At which pressure does the volume per atom of AlGaIn2P4 (R3m) reach 22.228 Å³, within 0.040 Å³? This was determined by PBEsol calculations in VASP 6.6.1. Results can be obtained at 0, 1, 2 and 3 GPa, but not at intermediate or further settings.

Starting at 0 GPa, the calculation returns 22.773 Å³.

So far the value is too high. It is known that pressure lowers the volume per atom. The search therefore continues with 1 GPa, and the result is 22.479 Å³.

Fitting a straight line to the two most recent points suggests about 1.9 GPa. The closest setting that can be used is 2 GPa, where the result is 22.203 Å³.

This agrees with the target of 22.228 Å³ within the tolerance, and the search ends after three runs.